# Searching among crystals of space group C2/m for a chosen band gap

This study searches among 9 crystals of space group C2/m for one with a band gap of 1.14 eV, to within 0.10 eV, calculating candidates one by one with WC in Quantum ESPRESSO 7.5. The calculations start from structures that had previously been relaxed with r2SCAN.

The following table lists the candidates together with their known mean atomic mass.

```
candidate	mean atomic mass (u)
AlCu	45
Ge	73
Ti2Mo3	77
TiNbSi4	42
HfMoN2O2	56
Zn2Si2GeO8	30
MgV2O6	25
Sc2Ti2O7	27
HfTi2WO8	49
```

Previous work on crystals of space group C2/m indicates that a higher mean atomic mass usually accompanies a smaller band gap. This relation helps decide which candidate to try next. For TiNbSi4, the first candidate, the result is 0.00 eV. The value is below the target. The next candidate therefore has a lower mean atomic mass: MgV2O6, at 25 u, gives 2.57 eV. A straight line through the last two results puts the target at a mean atomic mass of about 34 u. Of the crystals left, Zn2Si2GeO8 comes nearest (30 u), and it gives 2.16 eV. No untried candidate has a mean atomic mass between 30 u and 42 u, which is the range that the results and the search rule point to. The nearest value found was 2.16 eV, for Zn2Si2GeO8. For this reason the search is closed without a match.